A series of revPBE calculations in VASP was undertaken to establish the thickness of a film with (11-20) faces at which the density of states near the Fermi level of TaN (WC type) lies within 0.007 states/eV per atom of 0.524 states/eV per atom. Structural relaxation had been carried out in advance with PBEsol, and the resulting geometries were used as given. It should be noted that results can be obtained only at 5.9, 7.3, 8.8 and 10.2 Å.

The initial run was made at 10.2 Å and produced 0.415 states/eV per atom. The starting setting was the most extreme one available. Its value fell short of the target. Settings on the far side do not exist, so the search moved the other way. With 8.8 Å, the value is 0.502 states/eV per atom. The direction of the last step was correct, but its size was not sufficient. Proceeding further to 7.3 Å gave 0.525 states/eV per atom. The search is therefore complete, having required three runs in total.